### Searching among crystals that contain selenium for a chosen density

Among 11 crystals that contain selenium, is there one whose density comes to 5.45 g/cm³, within 0.04 g/cm³? The density of each candidate is worked out in turn, using PBE in CP2K. The table below gives the mean atomic mass, already known, for each of the candidates.

```
candidate            mean atomic mass (u)
GeSb2Te2Se2 (I-4m2)                   104
In2CdTe2Se2 (Fmm2)                    108
Ti2FeSe2S2 (C2/m)                      53
Y4Te2Se (R-3m)                         99
LiInSe2 (I4/mcm)                       70
Zn4TeSeS2 (Pm)                         67
LiNbSe3 (Imm2)                         67
MgGa2Se2S2 (C2)                        55
SnPb3Se2S2 (Pmmm)                     120
ZnCd3PbTe4Se (C222)                   120
Cd4Te3Se (Cm)                         114
```

The choice is guided by what earlier results show for crystals that contain selenium: those with a higher mean atomic mass mostly also have a higher density.

For Ti2FeSe2S2, the first crystal calculated, the density is 5.36 g/cm³. The result falls short, pointing to a crystal with a higher mean atomic mass. We take MgGa2Se2S2, at 55 u, and obtain 3.71 g/cm³. The result for MgGa2Se2S2 is further from the target than before, against the rule of thumb, which means the mean atomic mass does not tell the whole story. The search goes on regardless. Since the value is below the target, a crystal with a higher mean atomic mass comes next. In2CdTe2Se2, whose mean atomic mass is 108 u, yields 5.28 g/cm³. A straight line through the last two results puts the target at a mean atomic mass of about 114 u. The nearest of the remaining candidates is Cd4Te3Se, at 114 u, and it gives 5.43 g/cm³. That settles it: this is the crystal that meets the target of 5.45 g/cm³.